# Which of the crystals of two elements has the mean nearest-neighbour distance we want

We have 13 crystals of two elements and want one whose mean nearest-neighbour distance is 2.698 Å, give or take 0.030 Å. We calculate the mean nearest-neighbour distance for one candidate after another with r2SCAN-L in VASP 6.6.1.

We start with what we have, the mean atomic mass of every candidate:

```
candidate  structure  mean atomic mass (u)
Ag2Au           Cmcm                 137.6
Au7Sn          Fm-3m                 187.2
PdTe       rock salt                 117.0
Cu3As      ReO3 type                  66.4
GeO2          rutile                  34.9
TiS2           Fd-3m                  37.3
IrSn          P6/mmm                 155.5
Al3Cu2         P-3m1                  41.6
VGa           P4/mmm                  60.3
Ga3Cu2         P-3m1                  67.3
PtRu       CsCl type                 148.1
Pt7Sn          Fm-3m                 185.5
MoSi2           Cmcm                  50.7
```

Among crystals of two elements, a higher mean atomic mass mostly goes with a larger mean nearest-neighbour distance, judging by earlier results. That guides our choice here.

The first candidate is Cu3As, which gives 2.281 Å.

That lands too low. We choose PtRu, which has a higher mean atomic mass of 148.1 u, and get 2.695 Å.

This crystal meets 2.698 Å, and we need to look no further.